Our target is a volume per atom of 19.33 Å³ for ZnS (zinc blende), within 0.01 Å³. We vary the strain along [111] under uniaxial stress and calculate each setting with PBE+D3(BJ) in ABINIT. We restrict the search to -0.75, 0, +0.75 and +1.5 %, since the setup allows runs at these settings only.

Our first run uses 0 % and returns 19.40 Å³.

The result so far is too high. Since stretching a crystal usually gives it more volume, the search moves to -0.75 %, which gives 19.33 Å³. This falls within the tolerance, which completes the search in two runs.